Below, the biaxial strain in the (0001) plane is varied for SiC (P6_3mc) until its density lies within 0.01 g/cm³ of 3.29 g/cm³. The calculations were done in Quantum ESPRESSO 7.5 with PBEsol. Results can be looked up for the settings -3.6, -2.4, -1.2 and 0 %, but not for any intermediate setting.

A first calculation at 0 % yields 3.22 g/cm³. We know that stretching a crystal usually lowers its density. With the value too low, the next run uses −2.4 % and gives 3.37 g/cm³. A straight line through the two latest points meets the target at roughly −1.1 %, so the next run is at the nearest available setting, −1.2 %. It yields 3.29 g/cm³. This is within the tolerance, so the search stops here.